## Screening crystals that contain tin by density of states near the Fermi level

Using PW91 in Quantum ESPRESSO 7.5, we work through 9 crystals that contain tin, one at a time, in search of a density of states near the Fermi level of 0.59 states/eV per atom within 0.02 states/eV per atom. A relaxation with PBE provides the crystal structures used here.

We start from the known mean atomic mass of the candidates, listed below.

| candidate | mean atomic mass (u) |
|---|---|
| SnPb (CsCl type) | 163.0 |
| SnPb (I-4m2) | 163.0 |
| Si2GeSn (R3m) | 61.9 |
| SnPbBiP (R3m) | 141.5 |
| GeSnPb2 (R3m) | 151.4 |
| SiSn (Pmma) | 73.4 |
| SnPb (R-3m) | 163.0 |
| SnC (P3m1) | 65.4 |
| SiSn (P-3m1) | 73.4 |

For crystals that contain tin, earlier results link a higher mean atomic mass to a mostly higher density of states near the Fermi level, and the search relies on this link.

For the first candidate, SnC, the calculation yields 0.11 states/eV per atom.

Since the result is too low, the next candidate has a higher mean atomic mass. We choose SnPb (I-4m2) (163.0 u) and obtain 0.59 states/eV per atom.

With this value within the tolerance, the search has found its crystal after two runs.